A screen of crystals of space group Pm for a chosen effective hole mass

Among 12 crystals of space group Pm, we look for an effective hole mass of 1.4 mₑ within 0.1 mₑ. Candidates are run one after another with PBE in GPAW.

For each candidate, the minimum direct gap from earlier calculations is as follows.

\begin{tabular}{lr}
\hline
candidate & minimum direct gap (eV) \\
\hline
Ga3AlAs4 & 0.44 \\
Al3InO6 & 1.91 \\
Si3Ge & 0.66 \\
TiSnPb2O6 & 1.92 \\
Sn2TeS & 0.58 \\
Al3SbAs2 & 0.91 \\
Zn2Cd2SeS3 & 0.89 \\
Zn3CdTe3S & 0.71 \\
In4Te2SeS & 1.11 \\
Ca2ZnCdO4 & 1.61 \\
MgZn2CdTe4 & 0.97 \\
HfSi7C8 & 1.81 \\
\hline
\end{tabular}

Earlier results for crystals of space group Pm show that those with a larger minimum direct gap mostly have a larger effective hole mass. This guides the choice of candidates.

1. First up is Zn3CdTe3S: 0.2 mₑ.
2. The value lies below the target. Next is Ca2ZnCdO4, whose minimum direct gap of 1.61 eV is larger, and it gives 1.4 mₑ.

That matches the target of 1.4 mₑ, and the search among crystals stops here.